**Candidates for a given minimum direct gap from crystals that contain lithium**

The goal is to find, among 10 crystals that contain lithium, a crystal with a minimum direct gap of 1.777 eV. A deviation of 0.070 eV is accepted. The minimum direct gap of each candidate is computed separately with PBEsol in FLEUR MaX-R8.1. Structural relaxation was done separately, using r2SCAN.

Each candidate's mean atomic mass is already known. The table below shows these values.

```
candidate              mean atomic mass (u)
CsLiNb2O6 (P4/mmm)                    42.17
Li2HfTeO6 (R3)                        41.60
LiZnAs (half-Heusler)                 49.08
LiBiS2 (R-3m)                         70.01
NaLi2As (Heusler)                     27.95
LiScS2 (P3m1)                         29.00
Li2MoGeO6 (R-3)                       27.85
Li3Sb (P6_3/mmc)                      35.65
NaLi2LaSb2 (P-3m1)                    69.88
LiScAg2Cl6 (Fm-3m)                    48.03
```

Earlier results for crystals that contain lithium show that those with a higher mean atomic mass mostly have a smaller minimum direct gap. This trend guides the choice of candidates.

1. The calculation for CsLiNb2O6 comes first. It yields 1.478 eV.
2. This is too low. A crystal with a lower mean atomic mass is next: Li3Sb, with 35.65 u. It gives 1.758 eV.

The tolerance is met by this crystal. The search took two runs in total.